Which of 11 crystals of three elements has a maximum zone-centre phonon frequency without LO shift of 755 cm⁻¹, within 10 cm⁻¹? To find out, we calculate the maximum zone-centre phonon frequency without LO shift with r2SCAN+D3(BJ)-ATM in the unnamed code for one candidate after another.

For each candidate, the volume per atom from earlier calculations is as follows.

```
candidate  structure  volume per atom (Å³)
La4S3N2         Pnnm                 23.43
Sc3InN4         Pmm2                 13.62
ScBN2           R-3m                  8.30
MgGeO3          Cmcm                  9.03
ScAuO2      P6_3/mmc                 13.70
YAgO2           R-3m                 16.37
ZnCdO2         P-4m2                 13.76
ScAlO3           R3c                  9.69
NbWS4          P-6m2                 18.88
ZnGa2O4       spinel                 10.26
Au2IBr        I4_1md                 31.55
```

Earlier results for crystals of three elements show that those with a larger volume per atom mostly have a lower maximum zone-centre phonon frequency without LO shift. This guides the choice of the next candidate. The first candidate is ScAlO3, whose maximum zone-centre phonon frequency without LO shift comes out at 727 cm⁻¹. Too low. Moving to a smaller volume per atom, the search takes ScBN2, at 8.30 Å³, which returns 760 cm⁻¹. The search therefore ends with this crystal.